## Selecting from crystals of two elements by elastic constant C11

The search covers 11 crystals of two elements and looks for an elastic constant C11 of 28 GPa, allowing 7 GPa. Candidates are calculated singly with PET-MAD-S 1.6, using UPET. Each candidate's volume per atom has been calculated before, and the table below summarizes these results.

| candidate | volume per atom (Å³) |
|---|---|
| TiNb3 (P4/mmm) | 17.9 |
| Cu2Sn (I4/mmm) | 15.6 |
| AuSn3 (Cu3Au type) | 23.9 |
| NbS (NiAs type) | 15.7 |
| In2Pt (antifluorite) | 21.9 |
| BiO2 (fluorite) | 13.6 |
| BeS (wurtzite) | 14.5 |
| GeSn (rock salt) | 23.9 |
| AgBr (zinc blende) | 30.5 |
| SnF2 (fluorite) | 16.3 |
| Si5Ge (P3m1) | 20.6 |

In earlier results for crystals of two elements, crystals whose volume per atom is larger mostly have an elastic constant C11 that is lower, which serves as a guide for the selection. Beginning with NbS, the workflow obtains an elastic constant C11 of 232 GPa. This is too high, so the next candidate should have a larger volume per atom. The choice is AgBr, whose volume per atom is 30.5 Å³, and it gives 30 GPa. The result matches the target of 28 GPa within the tolerance, so the search stops with this crystal.